Finding the biaxial strain in the (0001) plane at which InAlN2 (P3m1) reaches a target band gap

I search for the biaxial strain in the (0001) plane that brings the band gap of InAlN2 (P3m1) to 1.57 eV ± 0.01 eV, calculating with GLLB-SC in GPAW. I used structures that had already been relaxed with PBEsol. I can run calculations only at the following settings: 0, +1.5, +3 and +4.5 %.

The first run, at +1.5 %, gives 1.67 eV. This is too high. A single run does not tell me the direction, so I add a run at +4.5 % and get 1.76 eV. The last step went the wrong way, so I try 0 %, on the other side. It gives 1.57 eV. The value is close enough to 1.57 eV, so I end the search after three runs.

Below are the runs described above, listed from first to last.

```
strain (%)  band gap (eV)
1.5                  1.67
4.5                  1.76
0                    1.57
```